This brief seeks the pressure that brings the density of BiSCl (Pnma) to 6.757 g/cm³ within 0.070 g/cm³, using PBE+D3(BJ) in GPAW. The available settings are limited to 0, 1.5, 3 and 6 GPa.

The first run, at 0 GPa, gives 6.079 g/cm³. So far the value is too low. It is known that pressure raises the density. Accordingly, 3 GPa is tried next and gives 6.589 g/cm³.

Not yet far enough, so the search continues to 6 GPa, which gives 6.940 g/cm³. No setting meets the target. 3 GPa and 6 GPa are neighbours, and 6.757 g/cm³ lies between their results, but neither is within the tolerance. The closest is 3 GPa, at 6.589 g/cm³. A straight line between the two reaches 6.757 g/cm³ at about 4.4 GPa.